W3Mo2N5 (Cm): the biaxial strain in the (001) plane needed for a target strain normal to the plane

Calculations with PBEsol in VASP 6.6.1 determine at which biaxial strain in the (001) plane the strain normal to the plane of W3Mo2N5 (Cm) reaches 0.39 %, to within 0.09 %. Calculations are available only at -1, -0.5, +0.5 and +1 %.

Run one, at -1 %: 0.95 %.

The current value is too high, and a crystal that is stretched in a plane usually gets thinner across it. This points to +0.5 % as the next setting. It gives -0.43 %.

A straight line through the last two runs reaches the target at about -0.39 %. The nearest available setting, -0.5 %, gives 0.45 %.

This is within the tolerance, so the search ends.